## A crystal with a set effective hole mass among crystals of space group Pm

Target: an effective hole mass of 0.236 mₑ, within 0.050 mₑ. Candidates: 9 crystals of space group Pm. Method: PBE in CP2K, one candidate per run. Earlier calculations give the minimum direct gap of each candidate:

| candidate | minimum direct gap (eV) |
|---|---|
| Sc2Sb2Te5Se | 0.89 |
| In2SiGeO7 | 1.69 |
| ZnAl2SnN4 | 0.84 |
| ZnAl2SiN4 | 2.40 |
| Al5GaSb4AsP | 0.46 |
| Bi2Sb2Te5Se | 0.39 |
| YAlIn2N4 | 0.89 |
| ZnAl2GeN4 | 1.41 |
| Al8As7P | 1.49 |

Earlier results for crystals of space group Pm show that a larger minimum direct gap mostly goes with a larger effective hole mass. This guides the choice.

For In2SiGeO7, the first candidate, the effective hole mass comes out as 4.813 mₑ. A smaller minimum direct gap should lower the result, so Bi2Sb2Te5Se (0.39 eV) follows and gives 0.235 mₑ. This crystal is the one sought, and the search ends.